Crystals of space group P-1 screened by band gap

Which of 8 crystals of space group P-1 had a band gap of 3.32 eV, to within 0.10 eV, was determined by calculating one candidate at a time with PBE in Quantum ESPRESSO. The crystal structures had been relaxed beforehand with PBEsol.

Each candidate was listed with its mean atomic mass, which was known beforehand.

```
candidate   mean atomic mass (u)
YNbO4                         41
V2O5                          26
TiSnSe4O12                    37
Na2SnSe3                      67
Al3In2                        62
ZnAl3In                       52
KMoS2                         50
Ta2NbWSe8                    106
```

The choice of candidates followed earlier results for crystals of space group P-1, in which a higher mean atomic mass mostly came with a smaller band gap.

The search started with Ta2NbWSe8, for which the result was 0.00 eV.

The value lay below the target. YNbO4, with a lower mean atomic mass of 41 u, was calculated next and gave 3.30 eV.

The search ended with YNbO4, whose result of 3.30 eV met the target. In total, two runs were made.